Minimum direct gap across crystals of three elements: finding a suitable candidate

Using PBEsol in FLEUR, we calculate the minimum direct gap of 11 crystals of three elements one by one until we find a value within 0.20 eV of 3.12 eV. Structural relaxation was done separately, with PBE, ahead of the calculations reported here. The candidates and their known mean atomic mass are listed below.

```
candidate,mean atomic mass (u)
KNbO3 (Amm2),36.0
MgGa2O4 (R3m),32.5
TiSiO4 (Cmmm),23.3
Y2TeO2 (I4/mmm),67.5
Na4LiF5 (I4/mmm),19.4
Na3HF2 (C2/m),18.0
MgSiO3 (R32),20.1
Ca3Se2S (P-6m2),51.7
Al2SbAs (P3m1),62.7
CuAuI2 (P3m1),128.6
Si3SnC4 (P3m1),31.4
```

We rely on a trend seen earlier for crystals of three elements: where the mean atomic mass is higher, the minimum direct gap is mostly smaller. This helps decide which candidate comes next.

The calculation for Na4LiF5, our first candidate, returns 5.98 eV. Too high. We move to a crystal with a higher mean atomic mass, namely Al2SbAs (62.7 u), which gives 0.19 eV. According to a straight line through the two most recent results, the target corresponds to a mean atomic mass of about 40.8 u. The candidate closest to this value is KNbO3, with 36.0 u, and it produces 3.03 eV. That result is within the tolerance, so this crystal is the one sought.